The search covers 11 crystals that contain magnesium. The goal is a band gap of 6.83 eV, within 0.10 eV. Each candidate is calculated in turn with PBE+U in VASP.

The mean atomic mass of each candidate is listed below. These values are already known.

\begin{tabular}{lrr}
\hline
candidate & structure & mean atomic mass (u) \\
\hline
MgPb2SeS2 & P3m1 & 97 \\
Mg2TeS & P-4m2 & 52 \\
MgMnSe2 & P-4m2 & 59 \\
MgZnO2 & P3m1 & 30 \\
MgZn2O3 & P3m1 & 34 \\
BaMgZrTiO6 & F-43m & 40 \\
MgZnTe2 & P3m1 & 86 \\
MgZnCdSnO4 & Pmmm & 48 \\
Mg2TiSiO6 & R3 & 22 \\
MgF2 & rutile & 21 \\
Mg2SiSnO6 & R3 & 29 \\
\hline
\end{tabular}

In crystals that contain magnesium, mean atomic mass and band gap mostly move in opposite directions, according to earlier results. So a higher mean atomic mass points to a smaller band gap. This guides the choice.

The first candidate is MgZnTe2. Its band gap comes out at 1.48 eV.

The result is below the target, so a crystal with a lower mean atomic mass comes next. This is Mg2TiSiO6, with 22 u. Its result is 3.58 eV.

Since this falls short of the target, the search moves to a lower mean atomic mass. MgF2 has 21 u and gives 6.85 eV.

The target is met by MgF2, with 6.85 eV, after three runs.